The question addressed is which share of Te replaced by Se gives ZnTe (zinc blende) a lattice parameter a of 6.0493 Å to within 0.0200 Å. The answer comes from a series of Stillinger-Weber calculations in LAMMPS. Runs are possible only at the following settings: 0, 25, 50, 75 and 100 %.

At 0 %, the starting point, the result is 6.1010 Å. With the starting setting at the edge of what is available and its result above the target, the search can only proceed in one direction. It moves to 50 %, where the calculation returns 5.8976 Å. Since the results at 0 % and 50 % bracket the target, the workflow continues at 25 %, which lies between them, and obtains 5.9917 Å. The search ends without a setting that satisfies the tolerance. Its best result comes from 0 %, at 6.1010 Å. Since the target of 6.0493 Å falls between the values for the adjacent settings 0 % and 25 %, a linear estimate between them puts the matching setting near 12 %.